## Strain along [001] under uniaxial stress needed to reach a target mean nearest-neighbour distance in W3Mo5N8 (C2/m)

We look for the strain along [001] under uniaxial stress at which the mean nearest-neighbour distance of W3Mo5N8 (C2/m) equals 2.1542 Å, allowing a tolerance of 0.0004 Å. The answer comes from calculations with PBEsol in the unnamed code. The data set covers the settings -2, -1, 0, +1 and +2 % and no others.

We begin at +1 %, where the calculation gives 2.1520 Å.

Because stretching a crystal usually moves its atoms apart, a result that is too low tells us which side to search on. The next run uses +2 % and gives 2.1543 Å.

This meets the target within the tolerance, and the search stops after two runs.

An interpolation between the runs puts the exact value of 2.1542 Å at about +1.96 %.